The aim was a film height of 7.69 Å for Bi3SbTe6 (single layer), within 0.02 Å, by adjusting the biaxial strain in its plane. All runs were PBEsol calculations in VASP. The set-up only allows runs at -2.4, -1.2, 0, +1.2 and +2.4 %, so I can't check any intermediate values.

To begin with I did a run at 0 % and got 7.49 Å.

That is below the target. To see which way the value moves, a second run was needed, and at +1.2 % it gave 7.39 Å.

A straight line through the last two runs reaches the target at about −2.4 %. The nearest available setting is −2.4 %, which gave 7.68 Å.

That falls within the tolerance, so no further runs were needed.